Films that contain aluminium: crystal with a given ionisation energy

Of 13 films that contain aluminium, one with an ionisation energy of 8.732 eV, within 0.070 eV, is sought. Each candidate is calculated in turn with HSE06@PBE in GPAW 26.7.0. The crystal structures were relaxed beforehand with PBE. Earlier calculations give the following values of band gap for the candidates.

```
candidate        crystal structure    film  band gap (eV)
Al4GaP5(100)                   I-4  13.1 Å           1.49
Li2AlGaO4(010)                C2/m   7.2 Å           4.23
Al5InN6(10-10)                P31m  14.4 Å           3.66
AlP(110)               zinc blende  17.5 Å           1.89
InAlSb2(11-20)                 R3m  11.4 Å           1.11
AlGa2P3(11-20)                P3m1   5.8 Å           1.21
InAlN2(11-20)                  R3m   5.0 Å           1.43
AlAs(110)              zinc blende  10.1 Å           1.44
GaAl3N4(11-20)                P3m1   4.7 Å           2.95
AlGa2N3(010)                  Imm2   9.5 Å           3.18
Al2GaSb3(11-20)               P3m1   4.4 Å           1.88
Al2O3(10-11)                  R-3c   7.9 Å           5.50
LaAl2BiO6(100)               I-42m  10.7 Å           3.83
```

In earlier results for films that contain aluminium, the ionisation energy is mostly higher where the band gap is larger. This is used to select among the candidates.

1. For InAlN2(11-20), the first candidate, the ionisation energy is 5.753 eV.
2. Below the target, so the choice moves to a larger band gap. Al2O3(10-11) (5.50 eV) gives 8.726 eV.

The target is 8.732 eV, and this crystal meets it. Total: two runs.